Out of 15 crystals of space group Cmmm, which one has a formation energy of -2.37 eV/atom within 0.10 eV/atom? Candidates are calculated one at a time with PBE in VASP to answer this. Earlier calculations already give the mean nearest-neighbour distance for every candidate, as listed here:

```
candidate     mean nearest-neighbour distance (Å)
GdGa2Ni                                      2.58
Hf2SiGeO8                                    1.89
WMo3                                         2.74
ZrHfN                                        2.25
Fe5Ni                                        2.46
VMnO4                                        1.91
ZrHfTi4V2Si8                                 2.59
SrAg2Au3                                     2.92
Li7Pb2                                       2.80
HfSiO4                                       1.86
NiAgF4                                       1.99
Hf2TiTaN4                                    2.22
Pb2Br2O                                      2.77
Cs3RbCl4                                     3.57
MgAu3                                        2.90
```

Earlier results for crystals of space group Cmmm show that those with a larger mean nearest-neighbour distance mostly have a higher formation energy, which helps guide the choice of the next candidate.

1. Pb2Br2O was calculated first and gives a formation energy of -0.92 eV/atom.
2. As the result lies above the target, the search continues with NiAgF4, where the mean nearest-neighbour distance is smaller at 1.99 Å, and obtains -1.44 eV/atom.
3. That is too high, so the next candidate should have a mean nearest-neighbour distance that is smaller: HfSiO4, with 1.86 Å. It gives -2.92 eV/atom.
4. Following a linear estimate based on the last two results, a mean nearest-neighbour distance near 1.91 Å should hit the target. Among the candidates left, VMnO4 (1.91 Å) is nearest and gives -2.05 eV/atom.
5. The result is too high, so a crystal whose mean nearest-neighbour distance is smaller comes next. That is Hf2SiGeO8 (1.89 Å), which gives -2.72 eV/atom.

Going by the results so far and the rule that guided the search, the crystal we want should have a mean nearest-neighbour distance somewhere between 1.89 Å and 1.91 Å, but none of the candidates still untried falls in that range. The closest result came from VMnO4, at -2.05 eV/atom, so this is where the search ends after five runs.